This search runs through 13 crystals of space group Pm one by one. It stops at a transverse speed of sound of 2.320 km/s, within 0.060 km/s. All calculations use PBEsol in VASP 6.6.1.

Known values of the mean nearest-neighbour distance, from earlier calculations, are as follows:

| candidate | mean nearest-neighbour distance (Å) |
|---|---|
| K2Y2SO3 | 2.4548 |
| Hf5GeN8 | 1.9918 |
| Y2Ti4AgAuO12 | 1.9423 |
| BiSbTe2S | 2.8264 |
| Mg2ZnCdSO3 | 2.0375 |
| AlGa2InSb3P | 2.5390 |
| Al2B2PN3 | 1.6882 |
| AlIn3N4 | 2.0205 |
| Mg2ZnCdO4 | 1.9896 |
| In3SbAsP | 2.6172 |
| Mg3CdTe4 | 2.7898 |
| LaScBr4Cl2 | 2.7814 |
| Al3GaSb3P | 2.5197 |

Earlier results cover crystals of space group Pm. In these, the transverse speed of sound is mostly lower where the mean nearest-neighbour distance is larger. The search uses this as a guide.

The first candidate is Mg3CdTe4. Its transverse speed of sound comes out at 1.650 km/s. The result is too low. Next is AlGa2InSb3P, with a smaller mean nearest-neighbour distance (2.5390 Å). It gives 2.329 km/s. This crystal meets the target of 2.320 km/s. The search stops.